Task: find the biaxial strain in the (11-20) plane that gave Y2O3 (P-3m1) a band gap of 5.763 eV, to within 0.008 eV. The calculations were done with G0W0@PBEsol in VASP. We took the crystal structures as previously relaxed with PBEsol. The available settings were 0, +1, +2 and +3 %, and no calculations were made between or beyond them.

At 0 %, the first calculation gave 5.912 eV. With the first run at the end of the available range and its result too high, every remaining candidate lay on one side. We took +2 % next and obtained 5.876 eV. The result had moved towards the target without reaching it, so +3 % was tried next, with 5.762 eV as the result. The value was within the tolerance of the target, which ended the search. By interpolation, the setting for exactly 5.763 eV was about +2.99 %.

For reference, the runs were tabulated as follows, in the sequence in which they were performed.

| strain (%) | band gap (eV) |
|---|---|
| 0 | 5.912 |
| 2 | 5.876 |
| 3 | 5.762 |